This entry searches 10 crystals that contain selenium for one with a minimum direct gap of 2.81 eV, allowing 0.08 eV. I calculate candidates in turn with MGGAC, using VASP 6.6.1. Structural relaxation was done beforehand with r2SCAN. Here is the mean atomic mass of each candidate, known beforehand.

| candidate | structure | mean atomic mass (u) |
|---|---|---|
| Al2Ag2SeS3 | C2 | 55.6 |
| Mg2GeSnSe6 | R3 | 71.4 |
| Mg4BeSe5 | I-4 | 50.1 |
| Ge3Se4O2 | P1 | 62.9 |
| Cd5Se4S | R3m | 91.0 |
| Al2Au2SeS3 | C2 | 77.9 |
| MgCd2Se3 | P3m1 | 81.0 |
| Zn4BeSe5 | I-4 | 66.5 |
| GaAgSe2 | P3m1 | 83.9 |
| Zn5Se4S | R3m | 67.5 |

For crystals that contain selenium, earlier results suggest that a higher mean atomic mass mostly goes with a smaller minimum direct gap, and the choice of candidates follows this. The calculation for Mg4BeSe5, the first candidate, gives 4.41 eV. Above target. The next choice is Mg2GeSnSe6, with a higher mean atomic mass of 71.4 u, giving 1.20 eV. The last two results, on a straight line, call for a mean atomic mass near 60.7 u. Ge3Se4O2 comes closest with 62.9 u and gives 2.41 eV. A linear estimate from the last two results gives a mean atomic mass of about 60.1 u. The closest remaining candidate is Al2Ag2SeS3 (55.6 u). Its result is 2.84 eV. The search is complete after four runs, since this crystal is the one that was looked for.